# Finding the pressure that gives NiPt3Si3Ge (Pm) a target lattice parameter a

This entry searches for the pressure at which NiPt3Si3Ge (Pm) has a lattice parameter a of 5.385 Å, within 0.007 Å. All runs use PBE in CP2K 2026.2. Runs are available only at 0, 4, 8 and 16 GPa.

At 0 GPa, the first run gives 5.516 Å. So far the value is too high. The search moves to 8 GPa because pressure usually shortens the lattice parameters. Result: 5.444 Å. The last two runs, joined by a straight line, point to about 14.6 GPa. The closest available setting is 16 GPa, which gives 5.384 Å. This is within the tolerance. The search ends.